Among 13 films that contain lead, we searched for one with an ionisation energy of 4.517 eV, within 0.030 eV, calculating the ionisation energy with LAK in VASP for one candidate at a time. The calculations were carried out on structures relaxed with PBEsol. The following table lists the candidates together with their band gap, taken from earlier calculations.

\begin{tabular}{lrrr}
\hline
candidate & crystal structure & film & band gap (eV) \\
\hline
PbF2(010) & Pnma & 3.9 Å & 5.02 \\
PbSnS2(110) & P4/mmm & 5.9 Å & 1.62 \\
MgPbO2(100) & P4/nmm & 6.0 Å & 1.89 \\
Sr3Pb2S5(001) & – & 15 Å, Pb at the surface & 1.75 \\
Pb5TeSe2S2(11-20) & R-3m & 8.6 Å & 1.46 \\
CdPbTeSe(11-20) & P3m1 & 4.6 Å & 2.22 \\
PbTe(001) & rock salt & 9.7 Å & 1.00 \\
PbSe(110) & – & 9 Å, Pb at the surface & 1.51 \\
Pb3Te2Se(110) & I4/mmm & 12.7 Å & 1.36 \\
Pb3SeS2(110) & I4/mmm & 9.0 Å & 1.29 \\
Pb2TeSe(11-20) & R-3m & 8.9 Å & 1.29 \\
SnPb4Se5(010) & R-3m & 4.3 Å & 1.57 \\
PbS(001) & rock salt & 8.8 Å & 1.39 \\
\hline
\end{tabular}

Among films that contain lead, a larger band gap had mostly gone with a higher ionisation energy in earlier results, and this was used to select the next candidate.

The search started with Pb2TeSe(11-20) and obtained 4.849 eV. The value lay above the target, and the search moved to a smaller band gap. The candidate PbTe(001), with a band gap of 1.00 eV, gave 4.505 eV. The search among crystals ended here, as this candidate matched the target within the tolerance.